## Finding the biaxial strain in the (0001) plane at which W2Mo2SeS7 (P3m1) reaches a target in-plane stress

We want an in-plane stress of -6.20 GPa for W2Mo2SeS7 (P3m1), within 0.60 GPa. The setting to change is the biaxial strain in the (0001) plane. All runs are PBE+D3(BJ) calculations in GPAW 26.7.0. The choice is limited to -2, -1, +1 and +2 %. A run at a setting in between is not possible.

We begin with +1 % and obtain 2.74 GPa. From physics we know that more stretching needs more tensile stress. The current value is too high, so we move to -1 %. The result is -2.95 GPa. By a straight line through the last two runs, the target lies near -2.1 %. The nearest setting is -2 %. It yields -6.13 GPa. That is within the tolerance, so the search stops here.